Using LDA in CP2K 2026.2, we searched for the biaxial strain in the (001) plane at which the effective hole mass of SnF4 (I4/mmm) equalled 2.99 mₑ within 0.01 mₑ. The available settings were -1.6, -0.8, 0 and +1.6 %, and no calculations were made between or beyond them.

We began at −0.8 % and obtained 2.92 mₑ. As the first value was too low and its trend unknown, a second run was made at 0 %, which gave 2.99 mₑ. With the result inside the tolerance around the target of 2.99 mₑ, the search finished after two runs.